## Matching a required surface energy within films that contain magnesium

Among 13 films that contain magnesium, one with a surface energy of 0.988 J/m², within 0.080 J/m², is sought. Calculations use SevenNet-l3i5 in SevenNet, one candidate per run.

For each candidate, mean nearest-neighbour distance is already available from earlier calculations:

| candidate | crystal structure | film | mean nearest-neighbour distance (Å) |
|---|---|---|---|
| Mg3Te2S(11-20) | P3m1 | 8.7 Å | 2.59 |
| Mg3Zn2O5(100) | C2/m | 13.0 Å | 2.03 |
| Mg2Sn2As3(11-20) | R3m | 10.1 Å | 2.66 |
| NaMgF3(100) | Pnma | 8.2 Å | 2.03 |
| MgZr2O5(001) | Cmcm | 15.6 Å | 2.01 |
| MgTa2O6(001) | P4_2/mnm | 4.6 Å | 1.86 |
| SrMgO2(001) | Pnma | 16.3 Å | 2.14 |
| MgTiO3(0001) | R-3 | 18.5 Å | 1.91 |
| Mg2SnS3(010) | Immm | 11.0 Å | 2.59 |
| Mg5ZnO6(100) | C2/m | 19.2 Å | 2.12 |
| MgAg2GeTe4(100) | I-42m | 9.5 Å | 2.66 |
| MgHgTeSe(11-20) | R3m | 4.4 Å | 2.62 |
| MgZnO2(100) | Pmn2_1 | 4.9 Å | 1.93 |

For films that contain magnesium, earlier results show that those with a larger mean nearest-neighbour distance mostly have a lower surface energy. The next candidate is chosen on this basis. The search starts with NaMgF3(100), which gives 0.601 J/m². The last value is too low. Moving to a smaller mean nearest-neighbour distance, the next candidate is MgTiO3(0001), with 1.91 Å. It gives 0.994 J/m². This crystal is the one sought. The search is complete.